Using UPET 0.3.1 with PET-OMat-S, we vary the strain along [001] under uniaxial stress for GeSnSb2Te5 (Cm) until its mean nearest-neighbour distance comes to 2.8904 Å, within 0.0004 Å. Calculations can be done at -1, 0, +1 and +2 % only, which sets the resolution of the answer.

The search begins at 0 %, which gives 2.8944 Å. This is too high, and one run does not show which way to go. A second run at -1 % gives 2.8990 Å. The straight line through the last two results meets the target at roughly +0.9 %. Running at the nearest setting, +1 %, gives 2.8917 Å. The last step went the right way but not far enough, so we continue to +2 %. It gives 2.8904 Å. This is within the tolerance, so the search stops here.

Table of runs to date, in the order performed:

\begin{tabular}{lr}
\hline
strain (\%) & mean nearest-neighbour distance (Å) \\
\hline
0 & 2.8944 \\
-1 & 2.8990 \\
1 & 2.8917 \\
2 & 2.8904 \\
\hline
\end{tabular}